Searching among tantalum-doped crystals for a given change in volume per atom

To find a change in volume per atom of 1.129 %, within 0.090 %, among 16 tantalum-doped crystals, we calculate the change in volume per atom of single candidates in turn, with r2SCAN in VASP.

Earlier calculations give the following values of distance to the site's neighbours for the candidates.

| candidate | crystal structure | defect | mean distance to neighbours (Å) |
|---|---|---|---|
| VMoN2 | P-6m2 | Ta-doped, cell of 36 atoms | 2.136 |
| Bi | R-3m | Ta-doped, cell of 32 atoms | 2.985 |
| Nb2Cr2CN | P4mm | Ta-doped, cell of 24 atoms | 2.181 |
| NbWC | P4/nmm | Ta-doped, cell of 24 atoms | 2.233 |
| HfWO4 | Cmmm | Ta-doped, cell of 24 atoms | 2.021 |
| MgZnMo2O8 | P2 | Ta-doped, cell of 24 atoms | 1.921 |
| W3MoSi8 | Cmmm | Ta-doped, cell of 36 atoms | 2.628 |
| V2CN | P4/mmm | Ta-doped, cell of 32 atoms | 2.120 |
| Zr3HfO8 | I-42m | Ta-doped, cell of 48 atoms | 2.004 |
| MgMoO4 | P2/c | Ta-doped, cell of 24 atoms | 1.923 |
| ThWB4 | Cmmm | Ta-doped, cell of 24 atoms | 2.465 |
| ScCo3B2 | P6/mmm | Ta-doped, cell of 36 atoms | 2.816 |
| MoB2 | P6/mmm | Ta-doped, cell of 24 atoms | 2.419 |
| ReW2O9 | Cmmm | Ta-doped, cell of 24 atoms | 1.963 |
| ZrHfTi2O8 | P2 | Ta-doped, cell of 24 atoms | 1.956 |
| Nb3Al | Pm-3n | Ta-doped, cell of 32 atoms | 2.999 |

For tantalum-doped crystals, earlier results suggest that distance to the site's neighbours and change in volume per atom mostly move in opposite directions. A candidate with a larger distance to the site's neighbours is therefore likely to have a smaller change in volume per atom, and we choose accordingly.

The first candidate is Ta-doped HfWO4, and its change in volume per atom comes out as 0.748 %.

The value lies below the target. Moving to a smaller distance to the site's neighbours, we calculate Ta-doped MgMoO4, whose distance to the site's neighbours is 1.923 Å, and get 1.313 %.

The last two results, joined by a straight line, reach the target at a distance to the site's neighbours of roughly 1.955 Å. Ta-doped ZrHfTi2O8, with 1.956 Å, is the nearest candidate left, and its result is 1.609 %.

Contrary to the rule of thumb, Ta-doped ZrHfTi2O8 took us further from the target. The distance to the site's neighbours is evidently not the only factor, so we carry on. Since we are above the target, we choose a crystal with a larger distance to the site's neighbours. Ta-doped Zr3HfO8, at 2.004 Å, gives −0.331 %.

We fall short of the target, so the next candidate is Ta-doped ReW2O9, with a smaller distance to the site's neighbours of 1.963 Å. Its result is 1.144 %.

This value is within the tolerance, so this crystal is the one we wanted.